# Which strain along [11-20] under uniaxial stress gives GaS (P6_3/mmc) the wanted volume per atom

The volume per atom of GaS (P6_3/mmc) was to be brought to 21.49 Å³, within 0.02 Å³, by choosing the strain along [11-20] under uniaxial stress. Each run used r2SCAN+D3(BJ) in the unnamed code. Runs were possible only at 0, +1, +2 and +3 %.

Run 1 was made at +3 % and gave 21.81 Å³. The value so far was too high. Since stretching a crystal usually gives it more volume, the next run used +1 %, which gave 21.61 Å³.

A linear estimate from the last two runs put the target near -0.2 %. The run at 0 %, the closest setting available, gave 21.50 Å³. That met the target of 21.49 Å³ within the tolerance, which closed the search.